Reaching a target mean nearest-neighbour distance in GaAlSb2 (P-4m2) by varying the strain along [110] under uniaxial stress

We want the strain along [110] under uniaxial stress at which GaAlSb2 (P-4m2) has a mean nearest-neighbour distance of 2.6979 Å. A deviation of up to 0.0007 Å is acceptable. The calculations use PBE in the unnamed code. Runs are available only at 0, +1, +2 and +3 %.

The first run, at 0 %, gives 2.6931 Å. So far the value is too low. We know that stretching a crystal usually moves its atoms apart. The search therefore moves to +2 %. The result is 2.7003 Å.

Draw a straight line through the last two results. It meets the target near +1.3 %. We run the nearest setting, +1 %, and get 2.6966 Å. The search ends without a match. Settings +1 % and +2 % sit next to each other. Their results enclose 2.6979 Å. Neither is close enough. The best run is +1 %, giving 2.6966 Å. A linear estimate places the target at about +1.4 %.